**A target band gap among crystals that contain indium**

Which of 10 crystals that contain indium has a band gap of 0.590 eV, within 0.070 eV? We calculate the band gap for one candidate at a time, with PBEsol in GPAW. The geometries are those relaxed with LDA, not with the method used for the values.

The mean atomic mass of every candidate is already known. The table lists it.

| candidate | structure | mean atomic mass (u) |
|---|---|---|
| InAgO | Cmme | 79.56 |
| LiInO | P4/mmm | 45.92 |
| AlIn3Sb4 | Amm2 | 107.31 |
| GaInCd3SnO8 | Cm | 54.89 |
| ScInN2 | Pmmn | 46.95 |
| Al3In3As5P | P3m1 | 69.25 |
| Ga3InAs4 | P-4m2 | 77.96 |
| Y2AlGa2InN6 | P1 | 45.26 |
| Y2Sc6AlInN10 | P1 | 36.47 |
| YSc3InN5 | Cm | 40.86 |

Among crystals that contain indium, a higher mean atomic mass mostly goes with a smaller band gap, as earlier results show. This guides our next pick.

YSc3InN5 goes first. It gives 0.671 eV.

The result lies above the target. The next candidate needs a higher mean atomic mass. We take Y2AlGa2InN6 (45.26 u) and get 2.319 eV.

Here the guide does not hold. Y2AlGa2InN6 moves away from the target, so the mean atomic mass is not the whole story. We go on. We need a lower value, so we move to a higher mean atomic mass. AlIn3Sb4 has 107.31 u and gives 0.208 eV.

The value falls short. We choose InAgO, whose mean atomic mass of 79.56 u is lower. The calculation yields 0.000 eV.

InAgO breaks the rule of thumb. Its result moves away from the target. The mean atomic mass alone does not decide. We continue. We need a higher value, so we move to a lower mean atomic mass. Al3In3As5P has 69.25 u and gives 0.623 eV.

This crystal fits the target of 0.590 eV. We end the search here.